Determination of the biaxial strain in the (100) plane at which AlGa5P6 (Cm) attains a given volume per atom

The volume per atom of AlGa5P6 (Cm) is to be brought to 19.87 Å³, with a tolerance of 0.05 Å³, by varying the biaxial strain in the (100) plane. All values are obtained from PET-OMAD-S calculations in UPET. The settings at which a calculation may be performed are restricted to -1, 0, +1 and +2 %.

A starting value of 20.17 Å³ is obtained at 0 %.

The next setting is fixed by the observation that stretching a crystal usually gives it more volume. As the present value is too high, the run is made at -1 %. It gives 19.87 Å³.

This is within the tolerance, and the search is ended.